Question: at which pressure does the change in volume per atom of W3MoO12 (P4mm) reach -2.15 %, within 0.20 %? Answered by calculations with SevenNet-0 in SevenNet. Only the settings 4, 8, 12 and 16 GPa are available for calculation.

At 8 GPa, the first run gives -3.93 %. The result falls short of the target. To find the direction, a second run is made at 16 GPa, giving -6.91 %. A straight line through the last two runs reaches the target at about 3.2 GPa. The nearest available setting is 4 GPa, which gives -2.14 %. This is within the tolerance, and the search ends.

Summary of runs in the sequence carried out:

| pressure (GPa) | change in volume (%) |
|---|---|
| 8 | -3.93 |
| 16 | -6.91 |
| 4 | -2.14 |